For ZrReTe2S2 (P-6m2), we search for the pressure that brings the change in volume per atom to -1.148 %. A result within 0.200 % counts as a match. The method is rev-vdW-DF2, and the program is VASP. The runs are limited to 0.5, 1, 1.5 and 2 GPa.

The first run is at 2 GPa. It gives -4.368 %.

The search started at one end of the range, and the result was too low. That leaves only the settings on one side. I chose 1.5 GPa for the next run. The result was -3.474 %.

Fitting a straight line to the last two runs, we expect the target at about 0.20 GPa. We run at 0.5 GPa, as close as we can get. The result is -1.280 %.

This is within the tolerance of the target, so the search ends.